At what pressure does the Fermi velocity of Pt (fcc) come to 4.310 ×10⁵ m/s, within 0.006 ×10⁵ m/s? Calculations with PW91 in SIESTA 5.4.2 will settle this. For the structures themselves we relied on a previous relaxation with PBEsol. The calculations are limited to a fixed set of settings, namely 0, 1.5, 3 and 6 GPa, and no values in between are available.

The first run, at 0 GPa, gives 4.264 ×10⁵ m/s. The first run used a setting at one end of the available range, and its value came out too low. Only settings on one side remain, so the next run uses 1.5 GPa. It gives 4.295 ×10⁵ m/s.

The step helped but fell short, so we push on to 6 GPa, which yields 4.387 ×10⁵ m/s. Since the results at 1.5 GPa and 6 GPa bracket the target, the next run is at 3 GPa, in between. We obtain 4.326 ×10⁵ m/s. Between the neighbouring settings 1.5 GPa and 3 GPa the result passes the target of 4.310 ×10⁵ m/s, yet neither run falls within the tolerance. The best we have is 1.5 GPa, which gives 4.295 ×10⁵ m/s. If we interpolate linearly, the target corresponds to about 2.2 GPa.